Finding a crystal with a set Young's modulus among crystals that contain aluminium

In this section I try to find which of 8 crystals that contain aluminium has a Young's modulus of 114 GPa to within 5 GPa, calculating the Young's modulus of one candidate after another with PET-OMat-S in UPET 0.3.1.

The table below gives the volume per atom for each candidate, taken from earlier calculations.

| candidate | volume per atom (Å³) |
|---|---|
| Al5NiRh2 (Pmm2) | 14.191 |
| Al9Co4Ni2 (R3) | 13.709 |
| AlCuO2 (R-3m) | 10.198 |
| YScAl8In2N12 (Cm) | 12.172 |
| Hf3Al2W3C4 (P3m1) | 13.570 |
| Al2Se2S (Imm2) | 25.209 |
| Al3GaNi4 (P4/mmm) | 12.083 |
| AlCo5Ag6 (P3m1) | 14.868 |

Since earlier results for crystals that contain aluminium show that a larger volume per atom generally comes with a lower Young's modulus, this was used as a guide in the search.

The first candidate is Al2Se2S, whose Young's modulus comes out as 41 GPa.

The value is below the target, so the search moves to a candidate with a smaller volume per atom. This is AlCo5Ag6, whose volume per atom is 14.868 Å³, and it gives 95 GPa.

According to a straight line through the last two results, a volume per atom of about 11.230 Å³ should meet the target. The closest of the remaining crystals is Al3GaNi4, with 12.083 Å³, which gives 173 GPa.

A straight line through the last two results puts the target at a volume per atom of about 14.190 Å³. Of the remaining candidates, Al5NiRh2 comes closest with 14.191 Å³, and it gives 157 GPa.

Over four runs, no crystal with the desired properties turned up. According to the guiding rule and the values computed along the way, the volume per atom of the wanted crystal ought to lie between 14.191 Å³ and 14.868 Å³, but none of the remaining candidates does. The nearest value we reached was AlCo5Ag6's, at 95 GPa.